We sought the biaxial strain in the (11-20) plane at which the density of MgZn3O4 (P3m1) reaches 5.072 g/cm³, within 0.006 g/cm³, using rigid-ion Morse calculations in LAMMPS. Calculations are available only at -3.6, -2.4, -1.2 and 0 %.

We started at 0 % and obtained 5.031 g/cm³.

So far the result is too low. It is known that stretching a crystal usually lowers its density. The search therefore moves to -1.2 %. There the value is 5.076 g/cm³.

This lies within the tolerance of the target value. No further runs are needed.